### Matching a wanted band gap within a set of crystals that contain germanium

To find a crystal with a band gap of 1.2 eV, within 0.1 eV, among 11 crystals that contain germanium, we calculate the band gap of the candidates one by one, with PBEsol in the unnamed code. The following table lists the mean nearest-neighbour distance for each candidate, taken from earlier calculations.

```
candidate	structure	mean nearest-neighbour distance (Å)
Si3Ge2	Cm	2.3715
Zr2SiGeO8	Imm2	1.8586
MgAg2GeTe4	I-42m	2.6750
WMoSi2Ge2	P4/mmm	2.6235
GeTe	wurtzite	2.7979
Si9Ge5	R3m	2.3732
CaAl2Ge2	P-3m1	2.6286
Si5Ge3Sn2	Imm2	2.4409
TaRuGe	P-6m2	2.5841
Hf3GeO8	P-4m2	2.0017
Ca2GeO4	I4/mmm	1.9792
```

For crystals that contain germanium, earlier results suggest that where the mean nearest-neighbour distance is larger, the band gap is mostly smaller. That points us toward the next candidate.

The search begins with Zr2SiGeO8, whose band gap turns out to be 2.3 eV. That is too high, so we turn to a crystal with a larger mean nearest-neighbour distance: Hf3GeO8, whose mean nearest-neighbour distance is 2.0017 Å. It gives 1.2 eV. The search is complete after two runs, since this crystal meets the requirement.